The question here is at which pressure the mean nearest-neighbour distance of CaZn2As2 (P-3m1) comes to 2.5395 Å, to within 0.0030 Å. Calculations with PBEsol in VASP are used to find it. Only the following settings can be computed: 0, 2, 4 and 6 GPa.

A first run at 0 GPa gives a value of 2.5977 Å. The result is too high. Physics helps with the next choice here: pressure usually brings the atoms closer together. Following this, we move to 2 GPa, which gives 2.5758 Å. Fitting a straight line to the last two points, we expect the target at roughly 5.3 GPa. The closest available choice, 6 GPa, yields 2.5390 Å. The result is within the tolerance of the target value, so no further runs are needed. In total the search took three runs.